### Target formation energy: a search across crystals that contain niobium

The aim of this search is a formation energy of -0.3314 eV/atom within 0.0400 eV/atom among 14 crystals that contain niobium. The formation energy of each candidate was calculated individually with PBEsol in GPAW 26.7.0. The table below gives the known mean atomic mass for every candidate.

| candidate | structure | mean atomic mass (u) |
|---|---|---|
| ZrTaNb4N6 | Cm | 60.7 |
| Nb4BTe2C | P-3m1 | 81.2 |
| NbVC2 | R-3m | 42.0 |
| NbGe2 | P6_222 | 79.4 |
| Nb4CN2 | I-4m2 | 58.8 |
| TaNbW2Si8 | Cmm2 | 72.2 |
| Nb5Pt2Mo | P-4m2 | 118.8 |
| NbAs | rock salt | 83.9 |
| NbW4 | C2/m | 165.7 |
| Ta2NbCo3SiGe2 | Amm2 | 89.4 |
| ScNbSiGeTe8 | Cm | 104.9 |
| TiNbCoRu | Imma | 75.2 |
| NbVSe4 | P2_1/c | 76.6 |
| ZrNb3N4 | Pm-3m | 53.2 |

Among crystals that contain niobium, a higher mean atomic mass has mostly gone with a higher formation energy in earlier results, and I chose candidates accordingly.

The first candidate is NbVC2, whose formation energy comes out as -0.5314 eV/atom.

To raise the result, I turned to Nb4CN2, which has a higher mean atomic mass of 58.8 u. Its result is -1.0014 eV/atom.

The result for Nb4CN2 moved away from the target, contrary to the rule of thumb, so the mean atomic mass is clearly not the only factor. I continued the search from here. To raise the result, I turned to ScNbSiGeTe8, which has a higher mean atomic mass of 104.9 u. Its result is -0.3827 eV/atom.

From a linear estimate based on the last two results, the target corresponds to a mean atomic mass near 108.7 u. The closest remaining candidate is Nb5Pt2Mo, with 118.8 u. Its result is -0.3705 eV/atom.

That is within the tolerance of the target, and I stopped the search at this crystal.